# A target ionisation energy among films that contain arsenic

Using GPAW with MS2, the workflow calculates the ionisation energy of 14 films that contain arsenic one by one until it finds a value of 5.032 eV, within 0.060 eV. These calculations start from structures relaxed in a preceding step with PBE. For each candidate, the band gap is known from previous calculations. The values are as follows.

| candidate | crystal structure | film | band gap (eV) |
|---|---|---|---|
| AlGa3As2P2(010) | Cm | 9.9 Å | 1.1 |
| AlGa2SbAs2(100) | I-4m2 | 4.2 Å | 1.2 |
| Ga4As3P(010) | Cm | 8.0 Å | 1.3 |
| Ga2AsP(100) | Pmn2_1 | 7.9 Å | 1.8 |
| In2SbAs(10-10) | – | 8 Å, Sb at the surface | 0.3 |
| CaGa2As2(11-20) | R-3m | 4.0 Å | 1.2 |
| Al4GaAs2P3(100) | Imm2 | 7.9 Å | 1.7 |
| Zn2As3I(001) | C2/c | 3.9 Å | 1.4 |
| InAs(10-10) | – | 8 Å, As at the surface | 0.9 |
| AlInAs2(11-20) | R3m | 8.4 Å | 1.4 |
| Al2GaAs2P(010) | Cm | 4.0 Å | 2.2 |
| Ga3SbAsP(11-20) | P3m1 | 6.2 Å | 0.4 |
| GaAs(110) | zinc blende | 16.3 Å | 1.0 |
| GaInAs2(11-20) | R3m | 4.2 Å | 1.7 |

Earlier results for films that contain arsenic indicate that a larger band gap mostly goes with a higher ionisation energy, and the workflow uses this to choose among the candidates.

The first calculation, for Zn2As3I(001), yields 5.162 eV. This is too high, so the next candidate should have a smaller band gap. The choice is Ga4As3P(010), whose band gap is 1.3 eV, and it gives 5.281 eV. Against the rule of thumb, the result for Ga4As3P(010) lies further from the target than before, so the band gap does not account for everything. The search proceeds. Since the result lies above the target, a crystal with a smaller band gap is taken next: GaAs(110), at 1.0 eV, which gives 5.111 eV. Following a straight line through the previous two results, the target should lie at a band gap near 0.9 eV. Of the crystals not yet calculated, InAs(10-10) (0.9 eV) is closest, giving 5.069 eV. With this value the crystal meets the requirement, and no further candidates need to be calculated.